### AgGaS2 (R-3m): finding the share of Ga replaced by In that gives a chosen lattice parameter a

For AgGaS2 (R-3m), the lattice parameter a depends on the share of Ga replaced by In. Runs with r2SCAN in the unnamed plane-wave code are used to find where it equals 6.5070 Å, within 0.0200 Å. Calculations can be run only at the settings 0, 33.3, 66.7 and 100 %.

At 100 %, the calculation yields 6.6700 Å. The opening run sat at one end of the range of settings. Its value is too high. This leaves only the settings on one side. The search continues with 66.7 %, which yields 6.5026 Å. This lies within the tolerance. The search ends here.